Tuning the lattice parameter a of Si2GeN4 (Pm) by pressure

Target: a lattice parameter a of 7.71 Å for Si2GeN4 (Pm), within 0.01 Å. Calculations with SevenNet-0 in SevenNet search over pressure. Available settings for runs: 0, 5, 10 and 20 GPa, and none in between.

Run one: 0 GPa, with 7.78 Å. So far the result is too high, and pressure usually shortens the lattice parameters. The search therefore moves to 10 GPa: 7.65 Å. The last two runs, joined by a straight line, point to about 5.4 GPa. 5 GPa is the closest available and gives 7.71 Å. This is within tolerance of the target, 7.71 Å, and the search ends after three runs.